You wanted to know what biaxial strain in the (11-20) plane brings the density of Si3Ge4Sn (P3m1) to 4.49 g/cm³, give or take 0.01 g/cm³. I ran PBEsol calculations in VASP to find out. We can run at -1, -0.5, 0, +0.5 and +1 %, but not at anything in between or beyond those.

A first calculation at +0.5 % came out at 4.42 g/cm³.

Because stretching a crystal usually lowers its density, a value that is too low tells you which side of the range to search. I therefore went to −0.5 % and got 4.49 g/cm³. That falls within the tolerance, so no further runs were needed.